### Matching a wanted minimum optical phonon frequency within crystals of space group Pmn2_1

Task: among 13 crystals of space group Pmn2_1, find one whose minimum optical phonon frequency is 125 cm⁻¹, within 4 cm⁻¹. Candidates are computed one after another. We use PET-OMat-S in UPET. The table gives the bulk modulus for each candidate. These values come from earlier calculations.

\begin{tabular}{lr}
\hline
candidate & bulk modulus (GPa) \\
\hline
AuRuGe2 & 126.50 \\
NbPd2MoSi2 & 193.84 \\
Ti2CoNiSi2 & 169.41 \\
ScNbSi2 & 135.02 \\
NiPdGe & 124.62 \\
CrFeBAs & 154.53 \\
ZrTiN & 178.04 \\
ZrNiSi2 & 139.26 \\
ScNbGe2 & 115.52 \\
NiIrGe2 & 145.48 \\
ScNbSn2 & 91.36 \\
ScVSi2 & 128.78 \\
NbTeO & 91.77 \\
\hline
\end{tabular}

Among crystals of space group Pmn2_1, a higher bulk modulus mostly goes with a higher minimum optical phonon frequency. Earlier results show this. We use it to pick the next candidate.

The first calculation is for NbTeO. It yields 69 cm⁻¹.

The value is too low. We choose Ti2CoNiSi2, whose bulk modulus is higher, at 169.41 GPa. It returns 140 cm⁻¹.

A straight line through the last two results puts the target at a bulk modulus of about 153.01 GPa. Among those left, CrFeBAs comes nearest, at 154.53 GPa. It gives 120 cm⁻¹.

The search is complete, with no crystal found. The bounds on the bulk modulus are 154.53 GPa and 169.41 GPa. They come from the results so far together with the guiding rule. Every untried candidate lies outside them. The closest result belongs to CrFeBAs, at 120 cm⁻¹.